Adjustment of biaxial strain in the (0001) plane to reach the required mean nearest-neighbour distance of Ti3SiB2 (P6_3/mmc)

The task was to find the biaxial strain in the (0001) plane at which the mean nearest-neighbour distance of Ti3SiB2 (P6_3/mmc) reached 2.296 Å, within 0.001 Å. This was determined with CHGNet 0.3.0 calculations in the chgnet package. Only the settings -1.6, -0.8, 0, +0.8 and +1.6 % were available for runs.

At 0 %, the initial run yielded 2.288 Å.

The last result was too low. The next setting, +0.8 %, was chosen on the side indicated by the fact that stretching a crystal usually moves its atoms apart. It gave 2.296 Å.

That value lay within the tolerance, and the search was closed.